Task: set the share of Ti replaced by Zr so that the transverse speed of sound of TiB2 (P6/mmm) is 7.0 km/s, within 0.1 km/s. Method: PBEsol. Program: Quantum ESPRESSO. Runs are possible only at 0, 33.3, 66.7 and 100 %.

Start at 100 %. The run gives 6.3 km/s.
The first run used a setting at one end of the range. Its value was too low. Only settings on one side remain. The next run uses 33.3 %. It gives 7.0 km/s.
The target 7.0 km/s is met within the tolerance. The search ends here.